The density of crystals of the WC type: locating a target value

We have 12 crystals of the WC type. We look for one with a density of 8.1 g/cm³, within 0.3 g/cm³. Each candidate is calculated separately with rSCAN, using GPAW 26.7.0.

Each candidate comes with a known mean atomic mass, shown in the table.

| candidate | mean atomic mass (u) |
|---|---|
| TaAs | 127.94 |
| ZrHf | 134.86 |
| CrC | 32.00 |
| SiC | 20.05 |
| CuRu | 82.31 |
| TiAl | 37.42 |
| SnSb | 120.23 |
| RuSi | 64.58 |
| NbC | 52.46 |
| GaP | 50.35 |
| TaP | 105.96 |
| TaN | 97.48 |

What do earlier results tell us? For crystals of the WC type, the density is mostly higher when the mean atomic mass is higher. We pick candidates with this in mind.

The first candidate is TaP. Its density comes out as 11.2 g/cm³. The value exceeds the target. Next is RuSi, with a lower mean atomic mass, namely 64.58 u. The calculation gives 8.1 g/cm³. This crystal meets the target of 8.1 g/cm³. We stop after two runs.